**Determination of the biaxial strain in the (10-10) plane at which Zr2Hf3O10 (R-3m) attains a specified density**

Calculations with PET-OMat-S in UPET are used to establish the biaxial strain in the (10-10) plane that gives Zr2Hf3O10 (R-3m) a density of 8.596 g/cm³, to within 0.020 g/cm³. Calculations are available only at the settings 0, +1.5, +3 and +4.5 %.

The search is begun at 0 %, where 8.845 g/cm³ is found.

The current value being too high, the next setting is taken on the side indicated by the fact that stretching a crystal usually lowers its density. At +3 %, 8.593 g/cm³ is found.

The target of 8.596 g/cm³ is thus reached within the tolerance, and the search ends here.

From interpolation between the runs, about +2.96 % is estimated for exactly 8.596 g/cm³.